Among 12 films with (100) faces, one with an ionisation energy of 7.25 eV, within 0.10 eV, was searched for by calculating candidates one by one with PBE0@PBE in GPAW 26.7.0. For the geometries, we relied on an earlier relaxation with PBE.

Earlier calculations provide the band gap for every candidate, as given below.

| candidate | crystal structure | film | band gap (eV) |
|---|---|---|---|
| BaLaGaO4(100) | I4mm | 6.0 Å | 3.24 |
| SiGeO4(100) | Cmmm | 12.3 Å | 5.07 |
| BaBrCl(100) | P4/nmm | 12.3 Å | 6.72 |
| LaNbSi2O8(100) | I-4m2 | 10.4 Å | 5.00 |
| SiGe5(100) | Imm2 | 8.1 Å, H-capped | 2.37 |
| Al6Ga4As5P5(100) | – | 8 Å, P at the surface | 2.56 |
| Cd3TeSeS(100) | Imm2 | 4.4 Å | 3.08 |
| AlNO4(100) | I-4 | 6.9 Å | 5.15 |
| Ge4Se5S3(100) | C2 | 5.1 Å | 2.99 |
| ZrO2(100) | Pca2_1 | 10.6 Å | 6.39 |
| NaAuO2(100) | C2/m | 11.9 Å | 3.36 |
| SiGeN2O(100) | P2_1 | 9.7 Å | 5.00 |

The choice of the next candidate was based on earlier results for films with (100) faces, in which a larger band gap mostly accompanies a higher ionisation energy.

We began with SiGeO4(100), whose ionisation energy comes out as 9.86 eV.

Being too high, the value calls for a smaller band gap. For SiGe5(100), with 2.37 eV, the result is 5.24 eV.

Following the linear estimate of about 3.54 eV for the band gap, the next candidate was NaAuO2(100) (3.36 eV), which yields 7.23 eV.

No other candidates were needed, because this crystal meets the target of 7.25 eV within the tolerance.